To identify which of 12 crystals of space group P3m1 reaches a bulk modulus of 35.39 GPa within 0.80 GPa, the bulk modulus is calculated candidate by candidate with PBE+D3(BJ) as implemented in Quantum ESPRESSO.

The formation energy of each candidate, known from earlier calculations, is listed in the following table.

```
candidate,formation energy (eV/atom)
Pb2I3Br,-0.99
Zn2BrCl3,-1.14
Al4SeS3,-0.85
Mg2IBr3,-1.64
In4SeS3,-0.56
Bi2Te2ICl,-0.57
Sb2Te2ICl,-0.45
Ca2BrCl3,-2.49
Mg2BrCl3,-1.94
Sn2I3Br,-0.87
Be3CS,-0.13
SnSeS,-0.44
```

In earlier results for crystals of space group P3m1, crystals with a higher formation energy were mostly found to have a higher bulk modulus, and this was taken into account in choosing the next candidate.

The first candidate is Sn2I3Br, for which a bulk modulus of 14.64 GPa is obtained. This result is too low, so a crystal with a higher formation energy is taken next: Be3CS, with a formation energy of −0.13 eV/atom. It gives 65.41 GPa. A straight-line estimate through the latest two results gives a formation energy of about −0.57 eV/atom. Of the candidates not yet calculated, Bi2Te2ICl lies nearest, at −0.57 eV/atom, and yields 23.33 GPa. From a straight line through the last two points, the target is expected near a formation energy of −0.44 eV/atom. Among those remaining, SnSeS (−0.44 eV/atom) is nearest, and its calculation gives 35.67 GPa. This crystal meets the target within the tolerance and is thus the one being looked for.